# Finding the strain along [0001] under uniaxial stress that gives TaGe2 (P6_222) a wanted density

Calculations with r2SCAN in VASP 6.6.1 are used to determine the strain along [0001] under uniaxial stress at which the density of TaGe2 (P6_222) comes to 11.226 g/cm³, within a tolerance of 0.005 g/cm³. The settings available for the runs are limited to -0.5, 0, +0.5 and +1 %.

The search opens with a run at +1 %, and the result is 11.188 g/cm³. The result up to this point is too low. It is known that stretching a crystal usually lowers its density, so the setting has to be shifted accordingly, and with +0.5 % the calculation gives 11.223 g/cm³. The run at +0.5 % gives 11.223 g/cm³, which meets the target of 11.226 g/cm³. In total, two runs were needed.